The question for Si4SnC5 (R3m) is at which biaxial strain in the (11-20) plane its mean nearest-neighbour distance reaches 1.933 Å, within 0.002 Å. I am answering it with PBEsol calculations in VASP. My runs are restricted to 0, +1.2, +2.4 and +3.6 %.

At 0 % I get 1.902 Å.

The value so far was too low. Since stretching a crystal usually moves its atoms apart, I moved to +2.4 %, on the side this points to, and obtained 1.934 Å.

This meets the target within the tolerance, so I concluded the search after two runs.